# Screening crystals of space group P3m1 that contain selenium for a prescribed effective electron mass

A crystal with an effective electron mass of 0.135 mₑ, within 0.010 mₑ, is sought among 15 crystals of space group P3m1 that contain selenium. One candidate at a time is calculated with PBEsol in VASP.

The band gap of each candidate is known from earlier calculations. The values are listed below.

| candidate | band gap (eV) |
|---|---|
| Cd8TeSe4S3 | 0.6 |
| MgPbSeS | 1.0 |
| Be2Cd2TeSe3 | 1.1 |
| CaBeSeS | 1.6 |
| Mg4Cd4Te7Se | 1.1 |
| ZnCd3TeSe3 | 0.5 |
| BeCd2Te2Se | 0.5 |
| Mg8Se3S5 | 2.6 |
| Be2Cd4Se3S3 | 0.9 |
| ZnBe3Se2S2 | 3.0 |
| MgZn8CdSe10 | 0.9 |
| BeCd3TeSe3 | 0.8 |
| ZnCd7Se8 | 0.5 |
| Ca2Zn2SeS3 | 1.4 |
| Zn4TeSe3 | 0.5 |

The choice of candidates is guided by earlier results for crystals of space group P3m1 that contain selenium. In these, the effective electron mass is mostly larger when the band gap is larger.

1. For MgPbSeS, the first candidate, the effective electron mass is 0.417 mₑ.
2. The value lies above the target. The next choice is ZnCd3TeSe3, with a smaller band gap of 0.5 eV. It gives 0.060 mₑ.
3. The last two results, joined by a straight line, point to a band gap of about 0.6 eV. Cd8TeSe4S3 is nearest among those left (0.6 eV) and gives 0.072 mₑ.
4. Too low a result calls for a larger band gap. The candidate Be2Cd4Se3S3, at 0.9 eV, gives 0.143 mₑ.

The result agrees with the target of 0.135 mₑ within the tolerance. This crystal is the one looked for.